At which biaxial strain in the (001) plane does the mean nearest-neighbour distance of ZrTiSi2 (P2_1/m) reach 2.5645 Å, within 0.0020 Å? We answer this with calculations using PBE in VASP. The available settings are -0.8, 0, +0.8 and +1.6 %. Values between them cannot be run.

The first run, at 0 %, gives 2.5499 Å.

At this point the result is too low. It is known that stretching a crystal usually moves its atoms apart. Applying this, the next setting is +1.6 %, and the run gives 2.5753 Å.

The linear estimate from the last two runs is about +0.92 %. At +0.8 %, the nearest available setting, the result is 2.5639 Å.

This is within the tolerance, so the search ends.